Finding the share of In replaced by Al that gives GaInAs2 (P3m1) the wanted density

The goal is a density of 4.34 g/cm³ for GaInAs2 (P3m1), within 0.04 g/cm³. We change the share of In replaced by Al and calculate the density with PBE, using the unnamed code. Only the settings 0, 25, 50, 75 and 100 % can be used for the runs.

First we calculate at 75 %. This gives 4.59 g/cm³. This is too high. One run does not show which way to go. So we make a second run at 100 %. It gives 4.34 g/cm³. This lies within the tolerance. The search took two runs.